Screening of crystals of three elements for a specified band gap

Among 13 crystals of three elements, the crystal with a band gap of 2.06 eV, within 0.10 eV, was searched for by calculating candidates individually with LDA in Quantum ESPRESSO. The crystal structures used in these calculations had previously been relaxed with r2SCAN+D3(BJ).

The candidates and their known mean atomic masses are listed in the table below.

| candidate | mean atomic mass (u) |
|---|---|
| HfTeSe (C2/m) | 128.35 |
| Mo4Se7S (Cm) | 80.72 |
| ScHO2 (Pnma) | 19.49 |
| SiGe2C (P-6m2) | 46.34 |
| NbNCl (Pmn2_1) | 47.45 |
| TiBr2Cl2 (C2) | 55.71 |
| GaN5O14 (I-4) | 18.19 |
| BiSbTe3 (R3m) | 142.71 |
| GaBN2 (Pmm2) | 27.14 |
| AlBN2 (Pmm2) | 16.45 |
| VW3S8 (Pmm2) | 71.58 |
| AuO2F6 (P-1) | 38.11 |
| HgPbS2 (R3m) | 117.98 |

The selection relied on a trend seen in earlier results for crystals of three elements, in which a higher mean atomic mass usually accompanies a smaller band gap. HfTeSe was calculated first, with a band gap of 0.00 eV. With the result below the target, the search moved to TiBr2Cl2, whose mean atomic mass is lower at 55.71 u, and obtained 1.68 eV. Fitting a straight line to the last two results suggests a mean atomic mass of roughly 39.28 u. AuO2F6, at 38.11 u, is the closest of the candidates left and gave 0.00 eV. AuO2F6 did not follow the expected trend and moved the result away from the target. Since the mean atomic mass evidently does not account for everything, further candidates were calculated. To raise the value, a candidate with a lower mean atomic mass was selected. AlBN2, with 16.45 u, gave 2.44 eV. Joining the last two results by a straight line gives a mean atomic mass of approximately 19.82 u for the target. The candidate nearest to this, ScHO2 (19.49 u), returned 4.56 eV. Contrary to the rule of thumb, the value for ScHO2 lies further from the target, so the mean atomic mass is not all that matters. The search was continued. To lower the value, a candidate with a higher mean atomic mass was selected. GaBN2, with 27.14 u, gave 2.02 eV. As the value lies within the tolerance, this is the crystal sought, found after six runs.